This section determines the biaxial strain in the (0001) plane at which the density of Ag3Sb (P-6m2) reaches 9.504 g/cm³, within 0.020 g/cm³, using AM05 calculations in VASP. Calculations are available only at the settings -2, -1, 0, +1 and +2 %.

The first run, at 0 %, gives 9.631 g/cm³.

The value obtained so far is too high. Since stretching a crystal usually lowers its density, the next run uses +1 %, which gives 9.540 g/cm³.

The last step did not go far enough, so +2 % follows, with a result of 9.448 g/cm³.

The search ends without a setting that satisfies the tolerance. The results for +1 % and +2 %, adjacent among the available settings, bracket the target of 9.504 g/cm³ without falling within the tolerance of it. The closest result is 9.540 g/cm³, obtained with +1 %. A straight line between the two results meets the target near +1.4 %.